This search covers 14 crystals that contain oxygen. The target is a bulk modulus of 285.5 GPa, within 7.0 GPa, calculated with rigid-ion Morse in LAMMPS for one candidate at a time.

For each candidate, previous calculations provide the volume per atom, as shown below.

```
candidate   structure  volume per atom (Å³)
MgZnSn2O6      Pmc2_1                  11.0
TiSiO4           Fmmm                  20.8
SrCaO2         P4/nmm                  15.3
Ca2ZrTiO6        C2/m                  12.2
MgZn3Ge2O8       R-3m                  10.1
Zr2GeSnO8        Immm                  11.7
SrSc2TiO6        Imm2                  12.5
MgZr2O5          Cmcm                  13.8
ZrTiGe2O8        Immm                  10.5
TiSi2GeO8        Immm                   9.1
SiGeO4        P-42_1m                   8.9
TiSnO4           Pmmm                  11.2
Mg4ZrTiO8        C2/m                  11.5
CaSc2ZrO6          R3                  12.6
```

Earlier results for crystals that contain oxygen show that those with a larger volume per atom mostly have a lower bulk modulus. This guides the choice of candidates. The calculation for TiSnO4, the first candidate, gives a bulk modulus of 219.8 GPa. The value lies below the target. The next candidate has a smaller volume per atom: SiGeO4, at 8.9 Å³, which gives 289.6 GPa. The crystal therefore meets the requirement, and the search stops after two runs.